Which of 13 crystals that contain magnesium attains a band gap of 2.1 eV, within a tolerance of 0.2 eV? Candidates are calculated in turn, at the PBEsol level in VASP.

Earlier calculations give the mean nearest-neighbour distance of each candidate, as listed in the table below.

| candidate | structure | mean nearest-neighbour distance (Å) |
|---|---|---|
| MgMnTe2 | P-4m2 | 2.7242 |
| CaMgGe | half-Heusler | 2.9065 |
| MgZnF4 | Cmmm | 1.9983 |
| MgCuO2 | I4_1/amd | 2.0143 |
| MgAl | P4/mmm | 2.9748 |
| Mg4Ni3 | C2/m | 2.4596 |
| MgSc2HfO6 | R3 | 2.0424 |
| Mg2CdBi2 | P-3m1 | 2.9818 |
| MgWO4 | I4_1/amd | 1.8277 |
| Mg2SeS | P6_3mc | 2.4793 |
| MgCd3SeS3 | R3m | 2.4954 |
| Mg3ZnCd2Te6 | P31m | 2.7236 |
| BaMg2PbSb | Pmm2 | 3.0304 |

The choice is guided by earlier results for crystals that contain magnesium, in which the band gap is mostly smaller where the mean nearest-neighbour distance is larger.

1. The first candidate is Mg3ZnCd2Te6, whose band gap comes out at 1.3 eV.
2. The value lies below the target, and MgCd3SeS3, whose mean nearest-neighbour distance of 2.4954 Å is smaller, is tried next. The result is 1.3 eV.
3. The next candidate, Mg2SeS, has a smaller mean nearest-neighbour distance, namely 2.4793 Å, since the last result was too low. Its value is 2.6 eV.

The search therefore closes here. For the wanted crystal, the evidence gathered thus far and the guiding rule indicate a mean nearest-neighbour distance somewhere between 2.4793 Å and 2.4954 Å, and no remaining candidate has one in that interval. The nearest value obtained was 2.6 eV, for Mg2SeS.